# Searching crystals that contain phosphorus for a chosen band gap

One by one, 8 crystals that contain phosphorus are calculated with r2SCAN in GPAW 26.7.0, with the goal of finding a band gap of 5.172 eV within 0.030 eV. The geometries were taken from an earlier relaxation with PBE.

The following table gives the mean atomic mass, already available for all candidates.

| candidate | mean atomic mass (u) |
|---|---|
| Al3GaAs3P (Cm) | 50.8 |
| Al2AsPO8 (I-4) | 24.0 |
| AlGa2AsP2 (P3m1) | 50.5 |
| K2NaAlP2 (Ibam) | 31.7 |
| Al5GaAs2P4 (Pm) | 39.9 |
| Al5GaP6 (Pmm2) | 32.5 |
| Al2BP3 (Pm) | 26.3 |
| Ni2PI (P-6m2) | 68.8 |

For crystals that contain phosphorus, earlier results indicate that the band gap is mostly smaller where the mean atomic mass is higher. This relation helps in choosing which candidate to try. Starting with Ni2PI, we obtain a band gap of 0.000 eV. This is too low, so a crystal with a lower mean atomic mass is chosen next: Al2AsPO8, with a mean atomic mass of 24.0 u. It gives 5.175 eV. That crystal meets the target within the tolerance, so the search concludes here, having taken two runs.